# Which strain along [110] under uniaxial stress gives ScInN2 (P4/mmm) the wanted minimum optical phonon frequency

The task for ScInN2 (P4/mmm) is to find the strain along [110] under uniaxial stress that brings its minimum optical phonon frequency to 112.64 cm⁻¹, within 2.00 cm⁻¹, using PW91 calculations in VASP. Available settings for the runs: -3, -2, -1 and 0 %, and no others.

The search starts at -1 %, which gives 140.70 cm⁻¹.

Above target so far. To find out which way to go, the next run is at -3 % and gives 113.11 cm⁻¹.

Close enough to 112.64 cm⁻¹. Done after two runs.